This search targets a formation energy of -0.385 eV/atom (within 0.060 eV/atom) among 12 crystals that contain boron. I calculate candidates one by one with LDA in CP2K.

The table gives the mean nearest-neighbour distance of every candidate, as obtained in earlier calculations.

```json
[
  {"candidate": "ScBN2", "structure": "R3m", "mean nearest-neighbour distance (Å)": 1.69},
  {"candidate": "In2BSb3", "structure": "I-4m2", "mean nearest-neighbour distance (Å)": 2.57},
  {"candidate": "B4P3N", "structure": "P-43m", "mean nearest-neighbour distance (Å)": 1.77},
  {"candidate": "InBN2", "structure": "P-4m2", "mean nearest-neighbour distance (Å)": 1.77},
  {"candidate": "Al2InBAs4", "structure": "P3m1", "mean nearest-neighbour distance (Å)": 2.33},
  {"candidate": "AlBAs2", "structure": "P-6m2", "mean nearest-neighbour distance (Å)": 2.18},
  {"candidate": "Al2B3PN4", "structure": "Cm", "mean nearest-neighbour distance (Å)": 1.53},
  {"candidate": "B2TeC", "structure": "P3m1", "mean nearest-neighbour distance (Å)": 1.79},
  {"candidate": "ZnSiB2C", "structure": "Pmn2_1", "mean nearest-neighbour distance (Å)": 1.82},
  {"candidate": "ScB3N4", "structure": "Imm2", "mean nearest-neighbour distance (Å)": 1.52},
  {"candidate": "ScBSe3", "structure": "I-4m2", "mean nearest-neighbour distance (Å)": 2.28},
  {"candidate": "Al2GaBP4", "structure": "Pmm2", "mean nearest-neighbour distance (Å)": 2.23}
]
```

Earlier results for crystals that contain boron show that those with a larger mean nearest-neighbour distance mostly have a higher formation energy. I use this trend to guide the choice of the next candidate.

I start with AlBAs2, whose formation energy comes out as 0.237 eV/atom. Too high. A crystal with a smaller mean nearest-neighbour distance comes next, namely ZnSiB2C at 1.82 Å, which gives 0.456 eV/atom. The value for ZnSiB2C runs against the expected trend, so I cannot rely on the mean nearest-neighbour distance alone. Since the value is too high, the next candidate should have a smaller mean nearest-neighbour distance. I take ScB3N4 (1.52 Å), which yields -0.754 eV/atom. A straight line through the last two results puts the target at a mean nearest-neighbour distance of about 1.61 Å. Of the remaining candidates, ScBN2 (1.69 Å) comes closest and gives -1.060 eV/atom. Contrary to the rule of thumb, ScBN2 lies further from the target, which shows that the mean nearest-neighbour distance alone does not decide the outcome. With the result below the target, I move to B4P3N, whose mean nearest-neighbour distance of 1.77 Å is larger. The calculation gives -0.423 eV/atom. I therefore take this crystal as the one I was looking for, since its result meets the target within the tolerance. In total I made five runs.